The question here is which pressure brings the density of K2TeCl6 (Fm-3m) to 2.86 g/cm³ within 0.02 g/cm³. It is answered with PBEsol calculations in VASP. The choice is limited to 0, 1, 2 and 4 GPa, because runs were possible only at these settings.

The search begins at 0 GPa, and the result there is 2.71 g/cm³. Up to this point the value was too low. It is known that pressure raises the density, so the search moved to 2 GPa and obtained 3.00 g/cm³. A straight line through the last two runs reaches the target at about 1.0 GPa. The nearest available setting is 1 GPa, which gives 2.87 g/cm³. The difference from the target is within the tolerance, and the search was complete after three runs.